### Films with (010) faces that contain sulfur screened for a target ionisation energy

Which of the 11 films with (010) faces that contain sulfur reaches an ionisation energy of 6.4 eV, within 0.1 eV? The candidates are calculated in turn with PBE0@PBE, using GPAW 26.7.0. The calculations use structures that had previously been relaxed with PBE. The table below lists the band gap of every candidate, taken from earlier calculations.

```
candidate        crystal structure                    film  band gap (eV)
AlAgSeS(010)                    Cc                   4.2 Å           4.46
Ga4Se5S(010)                     –  12 Å, S at the surface           2.86
ZnCd2Te2S(010)                  Cm                   6.6 Å           3.13
BaSeS(010)                      Cc                   9.9 Å           2.95
Zn2SeS(010)                 Pmc2_1                  20.5 Å           3.32
Ge2SnTe2S(010)                  Cm                   6.3 Å           1.59
Ge5Te3SeS(010)                  Cm                   8.2 Å           1.93
Pb5SeS4(010)                  C2/m                   4.3 Å           3.11
SnPb2SeS2(010)                  Cm                   4.3 Å           2.74
Cd4SeS3(010)                    Cm                   6.4 Å           3.48
Na2Bi2TeS3(010)                 Cm                   6.3 Å           1.81
```

The choice is guided by earlier results for films with (010) faces that contain sulfur, which show that those with a larger band gap mostly have a higher ionisation energy.

1. Starting with AlAgSeS(010), the ionisation energy is found to be 7.4 eV.
2. Too high. We move to a smaller band gap and take Zn2SeS(010), whose band gap is 3.32 eV. The result is 6.8 eV.
3. The last two results indicate, by a linear estimate, a band gap of roughly 2.56 eV. Among those left, SnPb2SeS2(010) with 2.74 eV is nearest, and its result is 5.5 eV.
4. A straight line through the last two results puts the target at a band gap of about 3.14 eV. Of the remaining candidates, ZnCd2Te2S(010) comes nearest (3.13 eV), and it gives 6.4 eV.

The result falls within the tolerance, and the search among the crystals stops here after four runs.